For ZrO2 (P2_1/c), the strain along [001] under uniaxial stress is varied until the uniaxial stress reaches −3.145 GPa, within 0.300 GPa. Each value comes from LDA in VASP. The calculations can be run at -2, -1, +1 and +2 % and at no other settings.

The search begins at −1 %, with a result of −1.558 GPa.

More stretching needs more tensile stress. With the value so far too high, the search continues at −2 %, which yields −3.068 GPa.

This is within the tolerance, so the search ends.